## A worked example: biaxial strain in the (010) plane and the volume per atom of Ti2SiGe (C2/m)

Our question: at what biaxial strain in the (010) plane does the volume per atom of Ti2SiGe (C2/m) reach 15.20 Å³, within 0.02 Å³? We answer it with MACE-MPA-0 calculations in MACE. Our choice is limited to -3.6, -2.4, -1.2 and 0 %. Any other setting is outside what we can compute.

First try: -3.6 %. This gives 14.89 Å³. Physics tells us that stretching a crystal usually gives it more volume. The value is too low, so we step to -1.2 %. The result is 15.20 Å³. The result lies within the tolerance. The search is over after two runs.